The biaxial strain in the (0001) plane at which the in-plane stress of GaInSeS (P3m1) reaches 1.25 GPa, within 0.20 GPa, is sought. It is determined by calculations with MACE-MPA-0+D3(BJ) in MACE. No settings other than -2.4, -1.2, +1.2 and +2.4 % are available for runs.

At -1.2 %, a value of -1.25 GPa is obtained. So far the value is too low. It is known that more stretching needs more tensile stress, and the search is therefore moved to +2.4 %, where 2.25 GPa results. The last two runs, joined by a straight line, put the target at roughly +1.4 %. The run is made at +1.2 %, the nearest available setting, and gives 1.17 GPa. The target of 1.25 GPa is thus reached within the tolerance, and the search ends here.